We are looking for a crystal with a maximum gap near the Fermi level of 1.4 eV, within 0.1 eV, among 14 point defects in crystals that contain germanium. The maximum gap near the Fermi level of each candidate is calculated with PBEsol in VASP, one by one. The distance to the site's neighbours of every candidate is known from previous calculations. Here they are:

```json
[
  {"candidate": "HfGeO4", "crystal structure": "I4_1/a", "defect": "Sb-doped, cell of 24 atoms", "mean distance to neighbours (Å)": 2.0064},
  {"candidate": "Si2GeSnO8", "crystal structure": "Cmm2", "defect": "6.25% H", "mean distance to neighbours (Å)": 1.9870},
  {"candidate": "Mg2GeSnN4", "crystal structure": "Pc", "defect": "12.5% Cu", "mean distance to neighbours (Å)": 2.0594},
  {"candidate": "GeO2", "crystal structure": "P4_12_12", "defect": "12.5% Ga", "mean distance to neighbours (Å)": 1.8324},
  {"candidate": "Si5GeN8", "crystal structure": "Pm", "defect": "Se-doped, cell of 28 atoms", "mean distance to neighbours (Å)": 2.2950},
  {"candidate": "SiGe5N8", "crystal structure": "R-3m", "defect": "Al-doped, cell of 28 atoms", "mean distance to neighbours (Å)": 1.8972},
  {"candidate": "Si2GeN4", "crystal structure": "P2_1/m", "defect": "Ga-doped, cell of 28 atoms", "mean distance to neighbours (Å)": 1.8768},
  {"candidate": "SiGe2SnO8", "crystal structure": "C2/m", "defect": "Ga-doped, cell of 48 atoms", "mean distance to neighbours (Å)": 1.9694},
  {"candidate": "GeN2", "crystal structure": "Pa-3", "defect": "Ga-doped, cell of 24 atoms", "mean distance to neighbours (Å)": 2.0544},
  {"candidate": "TiGeO4", "crystal structure": "Cmmm", "defect": "25% N", "mean distance to neighbours (Å)": 1.9765},
  {"candidate": "ZnGeO3", "crystal structure": "R3c", "defect": "Ga-doped, cell of 40 atoms", "mean distance to neighbours (Å)": 1.9470},
  {"candidate": "Si6Ge", "crystal structure": "Cm", "defect": "Sb-doped, cell of 28 atoms", "mean distance to neighbours (Å)": 2.5791},
  {"candidate": "BeCdGe2P4", "crystal structure": "I-4", "defect": "Sn-doped, cell of 40 atoms", "mean distance to neighbours (Å)": 2.5153},
  {"candidate": "SiGe4SnN8", "crystal structure": "Pm", "defect": "6.25% S", "mean distance to neighbours (Å)": 2.3292}
]
```

The choice is guided by a pattern seen earlier in point defects in crystals that contain germanium. Those whose distance to the site's neighbours is larger mostly have a smaller maximum gap near the Fermi level.

We start with Sn-doped BeCdGe2P4, which comes out at 0.9 eV. The value lies below the target. A crystal with a smaller distance to the site's neighbours should help, so SiGe4SnN8 with 6.25% S (2.3292 Å) is next, giving 1.5 eV. So this is the crystal we set out to find, and it took two runs to get there.